For SiGeO4 (Cc) we ask which biaxial strain in the (001) plane gives a density of 2.945 g/cm³ within 0.006 g/cm³. The answer comes from a series of PET-MAD-S 1.6 calculations carried out in UPET. Our choice is restricted to -2.4, -1.6, -0.8 and 0 %, because these are the only settings at which a run can be done.

We begin with -2.4 %, which gives 3.077 g/cm³. At this point the value is too high. Recall that stretching a crystal usually lowers its density. Following this, we move to -1.6 %, which gives 3.034 g/cm³. A linear estimate from the last two runs puts the target near +0.06 %. We run at 0 %, the closest available setting, and get 2.949 g/cm³. With this, we are within the tolerance of the target, and no further runs are needed.

Here are the runs from this section once more, in the order in which they were done.

| strain (%) | density (g/cm³) |
|---|---|
| -2.4 | 3.077 |
| -1.6 | 3.034 |
| 0 | 2.949 |